At which thickness of a film with (001) faces does the density of states near the Fermi level of W (bcc) hit 1.78 states/eV per atom, within 0.04 states/eV per atom? We find out by running PBEsol calculations in GPAW. For this study, runs are limited to 4.7, 6.3, 7.9 and 9.5 Å, with nothing in between.

We start at 6.3 Å and get 1.20 states/eV per atom.

That is too low, and one run does not show which way to move, so the second run goes at 4.7 Å. It gives 1.78 states/eV per atom.

Close enough to the target of 1.78 states/eV per atom, so we are done after two runs.